Using MACE-MPA-0 in MACE 0.3.16, we search for the thickness of a film with (001) faces that gives MgZn2O3 (Immm) a surface energy of 1.391 J/m², within 0.002 J/m². The choice is limited to 4.5, 9, 13.5 and 18 Å, because runs were possible only at these settings.

A first run at 4.5 Å results in 1.560 J/m². With the first run at the limit of the range and its value too high, only the settings on the far side were left to try. 13.5 Å came next and gave 1.396 J/m². Going in the same direction, the next run is at 18 Å, since the last step was not large enough. The result is 1.390 J/m². The run at 18 Å gives 1.390 J/m², which meets the target of 1.391 J/m². In total, three runs were needed.